Finding a given mean nearest-neighbour distance among crystals of space group R-3m

Task: find which of 11 crystals of space group R-3m has a mean nearest-neighbour distance of 2.43 Å, within 0.04 Å. Mean nearest-neighbour distance calculated one candidate at a time with PET-OMat-S in UPET.

Listed below: candidates and mean atomic mass (known beforehand).

\begin{tabular}{lr}
\hline
candidate & mean atomic mass (u) \\
\hline
ZrCdBi2 & 155 \\
ZrNbC2 & 52 \\
FeNi2Bi3S8 & 75 \\
Ge2Pb3Te5 & 140 \\
TaAgN2 & 79 \\
Mn3Fe5Pt2 & 83 \\
RbLaO2 & 64 \\
SnPbTe2 & 145 \\
Zr5Si2C3 & 55 \\
AuBiSe2 & 141 \\
W3Mo4 & 134 \\
\hline
\end{tabular}

For crystals of space group R-3m, earlier results give a trend: where the mean atomic mass is higher, the mean nearest-neighbour distance is mostly larger. The choice of candidates follows this.

The first candidate, FeNi2Bi3S8, gives 2.37 Å. To bring the result up, Mn3Fe5Pt2 is calculated next, with a higher mean atomic mass of 83 u. It gives 2.41 Å. Accepted as the crystal looked for. Total: two runs.